NiSi2 (fluorite): shear modulus against share of Ni replaced by Pt

Search over share of Ni replaced by Pt for NiSi2 (fluorite). Goal: shear modulus = 36.9 GPa within 1.0 GPa. Runs: PET-OMAD-S, UPET 0.3.1. Runs are available only at 0, 25, 75 and 100 %.

The first calculation, at 75 %, gives 25.5 GPa.
Low by more than the tolerance. Second point at 0 %: 49.4 GPa.
A line through the last two results gives about 39 %. Nearest setting is 25 %, result 36.2 GPa.
25 % gives 36.2 GPa, which meets the target of 36.9 GPa. Three runs in total.